The task is to find the biaxial strain in the (0001) plane that gives Sc2GaInO6 (R3) a minimum direct gap of 6.599 eV, to within 0.010 eV. The runs use GLLB-SC in GPAW. Before these calculations, the crystal structures had been relaxed with PBEsol. Calculations are available only at the following settings: -2.25, -1.5, -0.75 and 0 %.

The search begins at 0 %, with a result of 6.501 eV.
Starting at an extreme setting gave a value below the target. The remaining candidates therefore all lie on one side, and -0.75 % is tried next. The result is 6.603 eV.
With this value inside the tolerance, no further runs are needed.